### Which pressure yields the wanted volume per atom in Ag3Au7Sn2Bi3 (P3m1)

The goal is the pressure at which Ag3Au7Sn2Bi3 (P3m1) has a volume per atom of 22.251 Å³, to within 0.080 Å³. Each run uses PBE in GPAW. Runs are possible only at 0, 1.5, 3, 4.5 and 6 GPa.

We start at 0 GPa and get 23.802 Å³.

Current value: too high. Because pressure lowers the volume per atom, we move to 1.5 GPa. Result: 23.329 Å³.

By a linear estimate, the target lies at about 4.9 GPa. The closest available setting is 4.5 GPa, and it gives 22.541 Å³.

A straight line through the last two results points to 5.6 GPa. The nearest setting we can use is 6 GPa. It gives 22.205 Å³.

That is within the tolerance, so no further run is needed. Total: four runs.